# Setting the density of FeNi (R-3m) by adjusting the biaxial strain in the (0001) plane

To find the biaxial strain in the (0001) plane at which the density of FeNi (R-3m) comes to 8.85 g/cm³ (within 0.01 g/cm³), I ran PBEsol calculations in VASP. Settings other than 0, +0.5, +1 and +1.5 % could not be run, so only those values are covered.

Starting at +1 %, the result is 8.72 g/cm³. The value so far is too low. Since stretching a crystal usually lowers its density, the next setting to try is +0.5 %, which gave 8.79 g/cm³. Drawing a straight line through the last two points puts the target near +0.07 %. At 0 %, the closest setting available, the result is 8.85 g/cm³. With that, the target is met within tolerance and no further runs are needed.